To find the strain along [001] under uniaxial stress that brings the density of In2TeS (Pmn2_1) to 5.21 g/cm³ (within 0.01 g/cm³), a series of PET-OMat-S calculations was run in UPET. Only the following settings can be checked: -1, 0, +1 and +2 %.

A first calculation at 0 % returns 5.19 g/cm³. Too low. With only one point the direction is unclear, so +1 % was tried next, giving 5.22 g/cm³. That is within tolerance of the target, so the search stops here.